Matching a wanted band gap within crystals that contain oxygen

We have 14 crystals that contain oxygen and want one whose band gap is 3.377 eV, give or take 0.100 eV. The band gap is calculated with LDA in Quantum ESPRESSO 7.5, one candidate at a time.

Earlier calculations already give the mean nearest-neighbour distance of each candidate, listed below.

\begin{tabular}{lrr}
\hline
candidate & structure & mean nearest-neighbour distance (Å) \\
\hline
CdO & rock salt & 2.324 \\
WO2 & fluorite & 2.103 \\
TiO2 & Pnma & 1.811 \\
CO2 & I-42d & 1.384 \\
Cr2Au6BrClO8 & P4mm & 2.030 \\
HfSiSnO6 & P2 & 1.741 \\
TiO2 & Fd-3m & 1.793 \\
HfTiNbO6 & P3m1 & 2.074 \\
HfTiO4 & P-42\_1m & 1.951 \\
Sc2CO & P-6m2 & 2.152 \\
Mo2P2O & R-3m & 2.062 \\
Mg3ZnO4 & Pm-3m & 2.089 \\
ZrCdO3 & R-3 & 2.067 \\
ZrPbSeO2 & P4/mmm & 2.351 \\
\hline
\end{tabular}

Among crystals that contain oxygen, a larger mean nearest-neighbour distance has mostly gone with a smaller band gap in earlier results, so that is our guide here. First up is WO2, with a band gap of 0.000 eV. Since we fell short, the next candidate is HfSiSnO6, whose mean nearest-neighbour distance is smaller at 1.741 Å. It comes out at 3.515 eV. A linear estimate from the last two results points to a mean nearest-neighbour distance near 1.755 Å. The nearest remaining candidate is TiO2 (Fd-3m) (1.793 Å), which gives 3.356 eV. That matches the target of 3.377 eV, so this crystal is our answer and the search is done.